Goal: find which of 8 films with (10-10) faces that contain arsenic comes to an ionisation energy of 4.836 eV, within 0.020 eV. I ran PBE in GPAW 26.7.0, one candidate after another. I used structures that had already been relaxed with PBEsol.

For each candidate, the band gap from earlier calculations is as follows.

<table>
<tr><th>candidate</th><th>crystal structure</th><th>film</th><th>band gap (eV)</th></tr>
<tr><td>Al3In3SbAs3P2(10-10)</td><td>P31m</td><td>6.2 Å</td><td>0.9</td></tr>
<tr><td>Ga3Sb2As(10-10)</td><td>–</td><td>11 Å, As at the surface</td><td>0.6</td></tr>
<tr><td>InAs(10-10)</td><td>wurtzite</td><td>14.9 Å</td><td>0.4</td></tr>
<tr><td>Ga3As2P(10-10)</td><td>P6_3mc</td><td>3.4 Å</td><td>1.8</td></tr>
<tr><td>Ga2SbAs(10-10)</td><td>–</td><td>8 Å, As at the surface</td><td>0.7</td></tr>
<tr><td>Ga3As2N(10-10)</td><td>–</td><td>10 Å, N at the surface</td><td>0.2</td></tr>
<tr><td>GaAs(10-10)</td><td>wurtzite</td><td>13.8 Å</td><td>0.9</td></tr>
<tr><td>Ga3SbAs2(10-10)</td><td>–</td><td>10 Å, Sb at the surface</td><td>0.3</td></tr>
</table>

I chose the next candidate using a trend from earlier results for films with (10-10) faces that contain arsenic: where the band gap is larger, the ionisation energy is mostly higher as well.

I started with Ga3SbAs2(10-10), which gives 3.977 eV.

Below the target, so I went to a larger band gap. Al3In3SbAs3P2(10-10) (0.9 eV) gives 5.171 eV.

Linear estimate: band gap of about 0.7 eV. Nearest candidate left: Ga2SbAs(10-10) (0.7 eV), result 5.084 eV.

Since the result is above the target, I picked InAs(10-10), with a smaller band gap of 0.4 eV. Its result is 4.827 eV.

That matches the target of 4.836 eV within the tolerance, so this crystal is the one, found after four runs.